# Density of YInN2 (P4/mmm) as a function of strain along [110] under uniaxial stress

The aim is to find the strain along [110] under uniaxial stress for which YInN2 (P4/mmm) has a density of 6.825 g/cm³, to within 0.007 g/cm³. Calculations with PBE, carried out in GPAW 26.7.0, serve this purpose. The set of permitted settings comprises -2, -1, 0, +1 and +2 % and nothing beyond these.

The starting point is 0 %, which gives 6.897 g/cm³.

The result so far is too high. The relation that stretching a crystal usually lowers its density determines the side on which the search continues, and the calculation at +2 % yields 6.828 g/cm³.

The target is thereby reached within the tolerance, and the search closes after two runs.